The uniaxial stress of Mg6ZnS7 (R-3m) as a function of strain along [0001] under uniaxial stress

Using PBEsol in VASP, I searched for the strain along [0001] under uniaxial stress that brings the uniaxial stress of Mg6ZnS7 (R-3m) to -1.3 GPa, within 0.3 GPa. Runs can be done at -2, -1, +1 and +2 % and at no other setting.

At -2 %, the first run gave -2.7 GPa. The current value is too low. More stretching needs more tensile stress, so I chose +1 % as the next setting. It gave 1.3 GPa.

A straight line through the last two runs reaches the target at about -1.0 %. The nearest setting available is -1 %, and it gave -1.3 GPa. Since this lies within the tolerance, no further runs were needed. The search took three runs in total.

The table below lists every run described above, in the order in which I made them.

| strain (%) | uniaxial stress (GPa) |
|---|---|
| -2 | -2.7 |
| 1 | 1.3 |
| -1 | -1.3 |